The aim here is to find the thickness of a film with (11-20) faces at which the surface energy of ZnSiCS (R3m) reaches 0.89 J/m² within 0.02 J/m², using PBEsol calculations in Quantum ESPRESSO 7.5. Runs are available at 4.9, 6.6, 8.2 and 9.9 Å and at no other settings, which means the setting in question can only be one of these.

The search begins at 6.6 Å, where the result is 1.00 J/m². As the result is too high and the direction of change is not yet known, the next run is placed at 8.2 Å, which yields 0.98 J/m².

The change went the right way but fell short, and a run further along, at 9.9 Å, yields 0.90 J/m². Since the value is within the tolerance, the search ends at this run, having used three runs in total.